## Adjusting the strain along [010] under uniaxial stress to reach a target band gap in Zn4TeSe2S (Cm)

We look for the strain along [010] under uniaxial stress at which Zn4TeSe2S (Cm) has a band gap of 0.921 eV. A result within 0.010 eV of this counts as a match. All runs use PBEsol in Quantum ESPRESSO. Before we look for an answer, keep in mind that calculations can only be run at a fixed set of settings, namely -2.4, -1.2, 0, +1.2 and +2.4 %.

Our first calculation is at 0 %, and the result is 0.825 eV. The result is lower than we want, but one run cannot tell us the direction to take. We therefore make a second run at −2.4 %, which gives 0.683 eV.

If we draw a straight line through the last two results, it meets the target at roughly +1.6 %. We take the closest available setting, +1.2 %, and get 0.879 eV. A straight line through the last two runs reaches the target at about +2.0 %. The nearest setting available is +2.4 %, and it gives 0.923 eV. The result at +2.4 % is 0.923 eV, and this is close enough to 0.921 eV. In total we needed four runs.